The search runs over 10 crystals of space group Pnma. The target mean nearest-neighbour distance is 2.305 Å, within 0.060 Å. One candidate at a time gets an LDA calculation in the unnamed code.

Before any run, we have the mean atomic mass of each candidate. It is listed below.

\begin{tabular}{lr}
\hline
candidate & mean atomic mass (u) \\
\hline
MnO2 & 28.98 \\
Sm2Te3 & 136.70 \\
NiGe & 65.66 \\
BaCl2 & 69.41 \\
Sm2S3 & 79.38 \\
LiGePO5 & 23.82 \\
BaI2 & 130.38 \\
LiTiPO5 & 20.72 \\
LiMoPO5 & 26.73 \\
CaCo2O4 & 31.71 \\
\hline
\end{tabular}

Earlier results for crystals of space group Pnma show a trend. Those with a higher mean atomic mass mostly have a larger mean nearest-neighbour distance. We use this to guide the choice. The search begins with Sm2Te3. Its mean nearest-neighbour distance is 3.099 Å. The value is above the target. Next comes a crystal with a lower mean atomic mass: Sm2S3, at 79.38 u. Its result is 2.751 Å. The result is too high, so the next mean atomic mass should be lower. NiGe has 65.66 u. It gives 2.298 Å. That result falls inside the tolerance. The search ends here with this crystal, after three runs.